Finding a crystal with a chosen ionisation energy among films with (010) faces

Problem: among 15 films with (010) faces, find one with an ionisation energy within 0.090 eV of 5.474 eV. Method: PBE, in Quantum ESPRESSO 7.5, calculating one candidate after another.

For each candidate, the band gap is available from earlier calculations, as listed here.

```
candidate         crystal structure                   film  band gap (eV)
ZnSiN2(010)                  Pna2_1                  9.5 Å          2.411
AlGa2As2N(010)                 Imm2                  3.8 Å          0.732
Pb2O3(010)                   P2_1/c                 11.5 Å          0.898
Sc2GeTe3Se(010)                Imm2                  5.9 Å          0.533
Zn4TeSeS2(010)                   Cm                  4.0 Å          2.594
AlGa4P5(010)                   Imm2                  9.7 Å          1.016
LuTaO4(010)                      Pc                  5.1 Å          3.917
Li3Zn2SbO6(010)                C2/m                 13.7 Å          2.327
YNbO4(010)                     Imm2                  6.6 Å          4.012
CuSbSe2(010)                   Pnma                 10.1 Å          0.509
Y3Sc2InN6(010)                    –  7 Å, Y at the surface          0.794
Al4SbAs3(010)                    Cm                  6.2 Å          0.222
Zn2Cd3Se3S2(010)                 Cm                  6.2 Å          1.685
ZrTiPb2O6(010)                 Amm2                  8.0 Å          2.573
MgZn2CdO4(010)                   Cm                  8.4 Å          1.318
```

For films with (010) faces, earlier results suggest that the ionisation energy tends to be higher when the band gap is larger. We let this guide the search.

We start with Li3Zn2SbO6(010). The calculation gives 5.626 eV. Since the value is too high, we look for a smaller band gap. Zn2Cd3Se3S2(010), at 1.685 eV, gives 5.773 eV. The result for Zn2Cd3Se3S2(010) moved away from the target, against the rule of thumb. So the band gap is not all that counts, and we continue. Since the value is too high, we look for a smaller band gap. MgZn2CdO4(010), at 1.318 eV, gives 5.795 eV. For MgZn2CdO4(010) the result moved the wrong way. The band gap is a useful guide but not a complete one, so we continue. We are above the target, so we move to AlGa4P5(010), with a smaller band gap of 1.016 eV. Its result is 5.453 eV. Since this crystal meets the target, the search is finished after four runs.